This entry records a search over biaxial strain in its plane for GeBiSbTe4 (single layer). The target is a minimum direct gap of 0.534 eV, within 0.004 eV, and each run is a WC calculation in FLEUR. I used structures relaxed with PBEsol as input for these calculations. The available runs cover -0.5, 0, +0.5 and +1 % and nothing in between.

The first run, at 0 %, gives 0.598 eV. That is too high, and one run does not tell me which way to go, so I try -0.5 % next. It gives 0.621 eV. Drawing a straight line through the last two results puts the target at about +1.39 %. At +1 %, the nearest setting I can use, the result is 0.535 eV. This lies close enough to the target of 0.534 eV, and I stopped after three runs.